Question: what strain along [001] under uniaxial stress gives Li4SiGeO6 (Cm) a volume per atom of 10.48 Å³, within 0.01 Å³? The runs below use rigid-ion Morse as implemented in LAMMPS. The settings I can compute are limited to -2.4, -1.2, 0, +1.2 and +2.4 %.

I start at 0 % and obtain 10.53 Å³. So far the result is too high. Because stretching a crystal usually gives it more volume, the next run used -2.4 %. It gives 10.43 Å³. A linear estimate from the two latest runs gives about -1.2 %. The closest setting I can use is -1.2 %. It gives 10.48 Å³. It matches the target of 10.48 Å³ within the tolerance. Search complete.